## The biaxial strain in the (0001) plane at which AlBN2 (P3m1) reaches a target band gap

At which biaxial strain in the (0001) plane does the band gap of AlBN2 (P3m1) come to 5.483 eV, within 0.030 eV? Calculations with HSE06@PBE, run in GPAW, are used to find out. Structural relaxation was carried out separately, with PBEsol, before these values were calculated. Calculations are available only at -2, -1, 0, +1 and +2 %.

The search begins at 0 %, which gives 5.544 eV.

This is too high, and a single run does not show which way to move, so a second run is made at +2 %. It gives 5.790 eV.

Reversing direction, the next run at -2 % gives 5.241 eV.

The target lies between the results at -2 % and 0 %, so the next run is at -1 %, between the two. It gives 5.403 eV.

The target of 5.483 eV falls between the results of two adjacent settings, -1 % and 0 %, and no available setting lies between these. Neither result is within the tolerance. The best available is 0 %, giving 5.544 eV, and a straight-line estimate places the target near -0.4 %.